Question: at which biaxial strain in the (110) plane does the volume per atom of GaCuSe2 (I-42d) reach 21.470 Å³, within 0.030 Å³? Calculations with PBEsol in the unnamed code answer it. Runs are possible only at 0, +0.75, +1.5 and +2.25 %.

We start at +0.75 % and get 21.670 Å³. With the value too high, the search turns to 0 %, because stretching a crystal usually gives it more volume. The run gives 21.470 Å³. This meets the target of 21.470 Å³ within the tolerance, and the search stops.